### Determination of the pressure required for a given minimum direct gap of MgZn5O6 (R3)

The question is at which pressure the minimum direct gap of MgZn5O6 (R3) reaches 2.96 eV, within 0.01 eV. It is answered by calculations with HSE06@PBE in GPAW 26.7.0. The crystal structures had previously been relaxed with PBE. At settings other than 0, 2, 4 and 6 GPa, no runs could be done.

The first run, at 0 GPa, gives 2.87 eV. At the outermost setting the first result falls short of the target. The remaining candidates all lie on one side of it, so 2 GPa follows, with the result 2.92 eV. A straight line fitted through the two latest points meets the target near 3.6 GPa. The closest setting available, 4 GPa, yields 2.96 eV. Since this value satisfies the tolerance, the search terminates after three runs.